For TaNbO5 (Pm), I want the biaxial strain in the (001) plane that puts the density at 6.155 g/cm³, within 0.020 g/cm³. The runs use PBEsol in the unnamed code. The available settings are -1.2, 0, +1.2 and +2.4 %, and I have no runs between them.

At 0 %, the first result is 6.103 g/cm³.

The value so far is too low. Since stretching a crystal usually lowers its density, I moved to -1.2 %, which gave 6.203 g/cm³.

Between -1.2 % and 0 % there is no further setting to try, and the target of 6.155 g/cm³ lies between their results. Neither result is within the tolerance, so I report the closer one, -1.2 %, with 6.203 g/cm³. Linear interpolation suggests the target would be reached at about -0.6 %.